Using r2SCAN in the unnamed plane-wave code, we look for a crystal with a volume per atom of 22.48 Å³, within 0.60 Å³, among 12 crystals that contain magnesium. The candidates are calculated one by one.

Each candidate comes with a known mean atomic mass, shown in this table.

```
candidate           mean atomic mass (u)
CaMg5GeSnO2 (Amm2)                 38.49
Mg4TeSe2S (P3m1)                   51.85
Mg3BiSb (P3m1)                     80.73
Mg2ZnCdS4 (Pm)                     44.33
Mg2CdHg3S6 (Cm)                    79.60
MgZn3SeS3 (P3m1)                   49.45
Mg3Zn2CdO6 (P31m)                  34.34
Mg4BeCdTe6 (Cm)                    82.02
CaMgBiF (P4/nmm)                   73.09
NaMgF3 (Pnma)                      20.86
MgGeN2 (P3m1)                      31.24
MgC2 (C2/m)                        16.11
```

Among crystals that contain magnesium, earlier results show the volume per atom mostly rising with the mean atomic mass: a higher mean atomic mass usually means a larger volume per atom. This guides the search. Starting with Mg4BeCdTe6, we get a volume per atom of 31.93 Å³. Since we are above the target, we move to a lower mean atomic mass and try Mg4TeSe2S, with a mean atomic mass of 51.85 u. This gives 27.06 Å³. Fitting a straight line through the last two results, the target lies near a mean atomic mass of 23.48 u. So we try NaMgF3, with a mean atomic mass of 20.86 u, and obtain 11.11 Å³. Drawing a straight line through the last two points, we expect the target at a mean atomic mass of about 42.95 u. We pick Mg2ZnCdS4, whose mean atomic mass of 44.33 u is nearest, and get 22.53 Å³. This lies within the tolerance of the target, so we have found our crystal.